Among 13 crystals of space group Cmmm, we look for a crystal whose density of states near the Fermi level equals 0.8 states/eV per atom within 0.1 states/eV per atom. Each candidate is calculated in turn with rev-vdW-DF2 in VASP 6.6.1.

We collect the volume per atom of the candidates, taken from earlier calculations, in the following table.

```
candidate  volume per atom (Å³)
Nb3Au                      17.8
CdHgH2F2                   14.2
NbWO4                      11.6
Nb3Pd                      17.2
AuBiH4                     13.0
Ta5Mo                      17.5
Ta5V                       17.2
FeAgH4                      8.3
W2O5                       13.1
Ta5W                       17.5
CdCuH2F2                   11.1
TlAuH4                     13.3
AlAuH4                     11.0
```

For crystals of space group Cmmm, earlier results link a larger volume per atom to a higher density of states near the Fermi level in most cases, which directs the search.

The first candidate, TlAuH4, gives 0.1 states/eV per atom. This is too low, so we turn to a crystal with a larger volume per atom: Nb3Au, with 17.8 Å³, gives 0.7 states/eV per atom. The result identifies this crystal as the one sought.